**Finding the pressure that gives PdTe2 (CdI2 type) the wanted mean nearest-neighbour distance**

At which pressure does the mean nearest-neighbour distance of PdTe2 (CdI2 type) reach 2.723 Å, within 0.002 Å? I answer this question with MACE-MPA-0 calculations in MACE 0.3.16. The settings at which I am able to carry out runs are 0, 1.5, 3 and 6 GPa.

I begin at 0 GPa, which gives 2.739 Å. My result is too high at this point. Since pressure usually brings the atoms closer together, the next setting should be 1.5 GPa. It gives 2.731 Å.

From the last two runs, a straight line suggests about 3.0 GPa. I take 3 GPa, the nearest available setting, which gives 2.723 Å. That meets the tolerance, and the search is complete.